Out of 9 crystals that contain manganese, which one has a Fermi velocity of 4.548 ×10⁵ m/s within 0.100 ×10⁵ m/s? Candidates are calculated one at a time with optB88-vdW in VASP to answer this.

The candidates and their volumes per atom, as obtained in earlier calculations, are as follows:

```
candidate  structure  volume per atom (Å³)
MnAs       NiAs type                15.784
MnFeNi          P3m1                10.540
MnFeCoGe       F-43m                11.537
MnPt          P4/mmm                15.037
MnFeCoSn       F-43m                13.176
MnInFeCo       F-43m                13.468
MnGaFeCo       F-43m                11.487
MnAlCoSi       F-43m                11.200
MnAlMo          I4mm                13.551
```

Earlier results for crystals that contain manganese show that those with a larger volume per atom mostly have a higher Fermi velocity, which helps guide the choice of the next candidate. First up is MnGaFeCo, with a result of 1.071 ×10⁵ m/s. Being too low, this calls for a candidate with a volume per atom that is larger. MnPt, at 15.037 Å³, gives 5.297 ×10⁵ m/s. A straight line through the last two results puts the target at a volume per atom of about 14.408 Å³. Of the remaining candidates, MnAlMo comes closest at 13.551 Å³, and it gives 3.337 ×10⁵ m/s. Unfortunately this one ends without a hit. Every result so far, read together with the rule that steered the search, points to a volume per atom between 13.551 Å³ and 15.037 Å³, and none of the candidates we haven't tried yet lies in that range. For the record, MnPt came closest to 4.548 ×10⁵ m/s with 5.297 ×10⁵ m/s.